Problem: at which strain along [0001] under uniaxial stress does the product of resistivity and mean free path of Be (hcp) reach 19.2 ×10⁻¹⁶ Ω m², to within 0.2 ×10⁻¹⁶ Ω m²? We answer this with PBEsol calculations in VASP. Keep in mind that calculations are available only at -2.4, -1.2, 0, +1.2 and +2.4 %, so the answer has to be one of these settings.

We start at +1.2 % and obtain 20.5 ×10⁻¹⁶ Ω m². Too high. To learn which direction helps, we make a second run at +2.4 % and obtain 22.1 ×10⁻¹⁶ Ω m². A linear estimate from the last two points puts the target near +0.2 %. We take the closest setting, 0 %, and obtain 19.3 ×10⁻¹⁶ Ω m². That is within the tolerance, which ends the search after three runs.

For reference, here are all the runs in the order they were carried out.

| strain (%) | resistivity × mean free path (×10⁻¹⁶ Ω m²) |
|---|---|
| 1.2 | 20.5 |
| 2.4 | 22.1 |
| 0 | 19.3 |